Which of 13 crystals of 5 elements has a longitudinal speed of sound of 6.10 km/s, within 0.09 km/s? The longitudinal speed of sound is calculated with PET-OMat-S in UPET, one candidate at a time.

For each candidate, the mean nearest-neighbour distance is known from earlier calculations:

```
candidate              mean nearest-neighbour distance (Å)
AlGaIn8As8P2 (Pm)                                    2.590
Al5CoNiPt2Ru (Amm2)                                  2.544
Al2GaInSe2S4 (Pm)                                    2.354
ZrHfNbNiSi4 (Pm)                                     2.485
TaNb3Ge4Bi2Sb2 (I4mm)                                2.798
Y4Sc2InBN8 (Pm)                                      2.057
Ni3Pd2PtSiGe2 (Pm)                                   2.379
AlGa2InSb3As (Cm)                                    2.625
ZrHfTiAlN (Pmma)                                     2.327
SrLiAlIn2P4 (P-42m)                                  2.536
Nb3Co3Si2GeSn (Pm)                                   2.396
Mg2BeCd2HgSe6 (Pm)                                   2.501
Zn3Al3AsP2S3 (Cm)                                    2.350
```

Within crystals of 5 elements, earlier results link a larger mean nearest-neighbour distance to a lower longitudinal speed of sound in most cases. Candidates are chosen with this in mind.

The first candidate is Al2GaInSe2S4, with a longitudinal speed of sound of 3.48 km/s.

Since the value is below the target, the next candidate has a smaller mean nearest-neighbour distance: Y4Sc2InBN8 at 2.057 Å, giving 6.07 km/s.

This crystal meets the target of 6.10 km/s, and the search stops here.